The density of Si7SnC8 (P3m1) depends on the biaxial strain in the (0001) plane. Using GFN1-xTB in tblite 0.8.0, we search for the setting that brings it to 3.78 g/cm³, within 0.01 g/cm³. Calculations can be carried out only at the following settings: -2.4, -1.2, 0, +1.2 and +2.4 %.

The first run, at -2.4 %, gives 3.85 g/cm³. It is known that stretching a crystal usually lowers its density. With the present value too high, the search therefore continues with -1.2 %, and the result is 3.78 g/cm³. With this value the target of 3.78 g/cm³ is met within the tolerance, and the search is finished.